To identify which of 13 crystals of space group P-3m1 has a mean nearest-neighbour distance of 2.40 Å, within 0.03 Å, candidates are calculated singly with PBEsol in VASP 6.6.1.

Each candidate is listed below with its mean atomic mass, which is already known.

| candidate | mean atomic mass (u) |
|---|---|
| LiTiO2 | 22 |
| Zr2Hf2CN3 | 74 |
| In2Ni | 96 |
| Hf3Fe6Sn2C | 93 |
| AlGaIn2O4 | 49 |
| Au2Ge2Te5 | 131 |
| Gd2CF2 | 73 |
| Hf2NbO6 | 61 |
| Ba3Ru2SnO9 | 58 |
| Bi2SO2 | 96 |
| Rb4CuIrC4 | 65 |
| CuAgSb2 | 104 |
| TiTl2F6 | 63 |

Among crystals of space group P-3m1, those with a higher mean atomic mass have mostly had a larger mean nearest-neighbour distance in earlier results, and the search uses this as a guide. For TiTl2F6, the first candidate, the mean nearest-neighbour distance comes out as 2.11 Å. With the result too low, the search turns to a higher mean atomic mass. In2Ni, with 96 u, gives 2.63 Å. The linear estimate from the last two results is a mean atomic mass of about 81 u. Zr2Hf2CN3, with 74 u, is the nearest remaining candidate. Its result is 2.27 Å. Too low. Moving to a higher mean atomic mass, the next candidate is Hf3Fe6Sn2C (93 u), with a result of 2.41 Å. This lies inside the tolerance, which identifies this crystal as the one sought.